Calculations with r2SCAN in the unnamed code determine at which biaxial strain in the (110) plane the density of LaIrP (I4_1md) reaches 9.77 g/cm³ within 0.01 g/cm³. The accessible settings are limited to -2.25, -1.5, -0.75 and 0 %.

A first run at 0 % gives 9.71 g/cm³. −0.75 % is chosen next because the value is too low and stretching a crystal usually lowers its density. It gives 9.77 g/cm³. The result matches the target of 9.77 g/cm³ within tolerance, and no further runs are needed.